**Searching crystals that contain oxygen for a given mean nearest-neighbour distance**

We are looking among 14 crystals that contain oxygen for one with a mean nearest-neighbour distance of 1.986 Å, give or take 0.040 Å. Each candidate is calculated separately with PBE in Quantum ESPRESSO. The mean atomic mass of each candidate is already known and listed here.

| candidate | structure | mean atomic mass (u) |
|---|---|---|
| Zr2HfNbO8 | P-4m2 | 48.5 |
| Ti3TaO8 | C222 | 37.7 |
| Sr4Sb2O | I4/mmm | 87.1 |
| TiOF2 | P4/mmm | 25.5 |
| Sr2ZrHfO6 | Fm-3m | 54.1 |
| Y2AlBiO6 | Fm-3m | 51.0 |
| Ba2ZrSnO6 | P4/mmm | 58.1 |
| ZrTiPb2O6 | Fm-3m | 64.9 |
| Hf3SnO8 | Pmm2 | 65.2 |
| Mg2SiO4 | P-3m1 | 20.1 |
| SrSO3 | P2_1/m | 33.5 |
| Na2TiWO6 | R3 | 37.4 |
| BaSr3O4 | Pm-3m | 58.0 |
| K2LiOs2O6 | R-3 | 51.1 |

Among crystals that contain oxygen, a higher mean atomic mass has mostly gone with a larger mean nearest-neighbour distance in earlier results. That guides which candidate we try. We start with Zr2HfNbO8: 2.066 Å. Too high. We move to a lower mean atomic mass and take Ti3TaO8, with 37.7 u, which gives 1.972 Å. So this crystal is the one we were looking for.